## Search over strain along [11-20] under uniaxial stress for a target density of WMo3Se2S6 (P-6m2)

Search over strain along [11-20] under uniaxial stress for WMo3Se2S6 (P-6m2). Target density: 6.339 g/cm³ within 0.004 g/cm³. Each run is a PBE+D3(BJ) calculation in GPAW. Calculations can be done for 0, +0.75, +1.5 and +2.25 % and for no other settings.

The first run is at 0 %. It gives 6.368 g/cm³.

Stretching a crystal usually lowers its density. The value so far is too high. So +0.75 % is tried next. It gives 6.338 g/cm³. This is within the tolerance. The search ends here.